Tuning the minimum direct gap of LiZnN (half-Heusler) by varying the pressure

Which pressure brings the minimum direct gap of LiZnN (half-Heusler) to 1.124 eV within 0.020 eV? LDA runs in SIESTA 5.4.2 decide it. Choice of setting is restricted to 0, 5, 10 and 15 GPa.

Start at 0 GPa, giving 0.977 eV. With the first run at an end of the range and its value too low, only one direction is left. Running 10 GPa gives 1.276 eV.

A straight line through the last two results points to about 4.9 GPa. 5 GPa is the nearest setting and gives 1.135 eV. That meets the target of 1.124 eV within tolerance after three runs. Search complete.